# Searching crystals that contain yttrium for a chosen density

The search covers 15 crystals that contain yttrium. Its aim is a density of 4.95 g/cm³, within 0.20 g/cm³. Each step is one calculation with PET-MAD-S 1.6 in UPET 0.3.1.

The following table lists each candidate with its mean atomic mass.

```
candidate	mean atomic mass (u)
YRh2Ge2 (I4/mmm)	88.00
YMg2 (P6/mmm)	45.84
Y2ScInN4 (P2/m)	49.20
YHfCu2Si4 (P4mm)	63.35
YScO3 (R3c)	36.37
Y2ScZn8In (Pmm2)	71.72
KY2CuS4 (Cmcm)	51.09
Na2YAuF6 (Fm-3m)	44.58
LiYF4 (R-3m)	28.64
YZrHf2 (Pmm2)	134.28
K2YTe2F (Cmmm)	73.55
YInPt2Sb (P4/nmm)	143.13
YAlGa2N4 (Cm)	38.92
YSi (Cmcm)	58.50
Y2PdPtBi2 (R3m)	149.55
```

For crystals that contain yttrium, the mean atomic mass and the density tend to rise together. A higher mean atomic mass usually means a higher density. The search uses this pattern.

1. For YScO3, the first candidate, the density is 4.71 g/cm³.
2. The result falls short. Next comes YAlGa2N4, with a higher mean atomic mass of 38.92 u. The calculation gives 5.08 g/cm³.

The crystal matches the target within the tolerance. No further candidates are needed.